We calculate the work function of 11 films with (001) faces one by one with PBE in SIESTA until one lands within 0.080 eV of 4.482 eV.

For each candidate, the mean nearest-neighbour distance is known from earlier calculations and appears in the following table.

```
candidate,crystal structure,film,mean nearest-neighbour distance (Å)
TaW2(001),Fmmm,6.7 Å,2.766
Al2Ni(001),–,"12 Å, Al at the surface",2.567
CoNiSiGe(001),P2_1,13.8 Å,2.353
Cr5Se4O6(001),–,"7 Å, Se at the surface",1.932
TiSi(001),Pnma,5.0 Å,2.489
PdF2(001),rutile,8.7 Å,2.045
MgZn2O3(001),Immm,4.5 Å,2.109
BaSi(001),Cmcm,10.4 Å,2.916
Pd2Pt4Mo3(001),–,"12 Å, Pd at the surface",2.737
Mo(001),bcc,6.3 Å,2.618
MgZnAlCu(001),–,"7 Å, Zn at the surface",2.531
```

For films with (001) faces, earlier results link a larger mean nearest-neighbour distance to a smaller work function in most cases, and the search follows this trend.

The search begins with Pd2Pt4Mo3(001). Its work function comes out at 4.842 eV. The result exceeds the target. We move to a larger mean nearest-neighbour distance and take BaSi(001) (2.916 Å), which yields 2.003 eV. Fitting a straight line to the last two points gives a mean nearest-neighbour distance of roughly 2.760 Å. Of the remaining crystals, TaW2(001) comes closest at 2.766 Å. It yields 4.506 eV. This crystal meets the target of 4.482 eV, so the search ends after three runs.